The goal is a volume per atom of 27.27 Å³ for CsF (rock salt), within 0.10 Å³. We vary the biaxial strain in the (001) plane and calculate with PET-MAD-S 1.6 in UPET. Calculations are available only at 0, +1.5, +3 and +4.5 %.

A first run at +1.5 % yields 27.89 Å³. So far the value is too high. The next setting is 0 %, chosen because stretching a crystal usually gives it more volume. It gives 27.24 Å³.

The target is reached within the tolerance. In total, two runs were made. An interpolation between the runs places exactly 27.27 Å³ at about +0.07 %.